At what biaxial strain in the (001) plane does MgGeN2 (Pna2_1) have a mean nearest-neighbour distance of 1.9096 Å, within 0.0009 Å? PBEsol+D3 runs in SIESTA 5.4.2 are used to find out. At -2.25, -1.5, -0.75 and 0 % a run is possible, and at no other setting.

At 0 %, the first result is 1.9221 Å. Because stretching a crystal usually moves its atoms apart, a value that is too high calls for a move toward −1.5 %. There the result is 1.9095 Å. That is within the tolerance of the target, so the search ends. Exactly 1.9096 Å lies at about −1.488 %, interpolating between runs.